The pressure is sought at which the volume per atom of ZrSiC2 (R3m) comes to 12.1 Å³, to within 0.1 Å³. Runs use r2SCAN with VASP. The answer is limited to the computed settings, which are 0, 5, 10 and 20 GPa.

The first run, at 5 GPa, gives 13.0 Å³. So far the value is too high. It is known that pressure lowers the volume per atom. Accordingly 10 GPa is tried next and yields 12.6 Å³. A linear estimate through the last two points gives about 16.2 GPa, so the next run is at 20 GPa. It yields 12.1 Å³. The setting 20 GPa meets the target, giving 12.1 Å³.

The table below gives every run in the order it was made.

```
pressure (GPa)  volume per atom (Å³)
5                               13.0
10                              12.6
20                              12.1
```